# Locating a target maximum zone-centre phonon frequency without LO shift for GaInSb2 (R3m) by scanning the biaxial strain in the (0001) plane

The target is a maximum zone-centre phonon frequency without LO shift of 195.04 cm⁻¹ (within 0.50 cm⁻¹) for GaInSb2 (R3m). Calculations with PET-OMat-S in UPET locate the required biaxial strain in the (0001) plane. We considered exclusively the values -2, -1, 0, +1 and +2 %.

We start at 0 % and obtain 192.78 cm⁻¹. This is too low, and one run does not indicate the direction, so a second run at -2 % follows. It gives 197.70 cm⁻¹.

A straight line through the last two runs reaches the target near -0.9 %. The nearest available setting, -1 %, gives 195.15 cm⁻¹. Since this matches the target of 195.04 cm⁻¹ within the tolerance, no further runs are needed.

Below, the runs appear in the order in which they were made.

```
strain (%),"max. phonon at Γ, no LO shift (cm⁻¹)"
0,192.78
-2,197.70
-1,195.15
```